### Which biaxial strain in the (001) plane brings the volume per atom of Ta2NbN3 (Cm) to a set value

For Ta2NbN3 (Cm), the volume per atom is to be brought to 10.877 Å³, within 0.020 Å³, by choosing the biaxial strain in the (001) plane. Calculations with SevenNet-0 in SevenNet at different settings settle the question. Calculations are available only at -2, -1, 0, +1 and +2 %, so the answer has to be chosen from among these settings.

The search opens with a run at 0 %, which gives 10.999 Å³. The result up to now is too high. It is known that stretching a crystal usually gives it more volume, so the setting should be changed in that sense, and we therefore try -1 %, obtaining 10.878 Å³. Since this lies within the tolerance of the target value, we stop here, having made two runs in total.